# A search over share of Zr replaced by Y for a target lattice parameter a in ZrTi2 (P6/mmm)

The question is at which share of Zr replaced by Y the lattice parameter a of ZrTi2 (P6/mmm) reaches 4.7404 Å, within 0.0010 Å. We answer it with PET-OMat-S calculations in UPET. The runs can only be carried out at the following settings: 0, 8.33, 16.67 and 25 %.

Run 1 is made at 25 %. Result: 4.7532 Å.

The first run used a setting at one end of the available range, and its result came out too high. Only settings on one side are left to try, so the next run uses 16.67 %. It gives 4.7444 Å.

The last step went the right way but not far enough. We go further, to 8.33 %, and obtain 4.7373 Å.

Since 8.33 % and 16.67 % are adjacent settings and their results lie on opposite sides of the target of 4.7404 Å, the search cannot go further. Neither is close enough. Of the two, 8.33 % comes nearer, giving 4.7373 Å. Drawing a straight line between the two results, the target would lie at about 12.0 %.

All of the runs discussed so far are gathered below, in the order in which they were made.

| share replaced (%) | a (Å) |
|---|---|
| 25 | 4.7532 |
| 16.67 | 4.7444 |
| 8.33 | 4.7373 |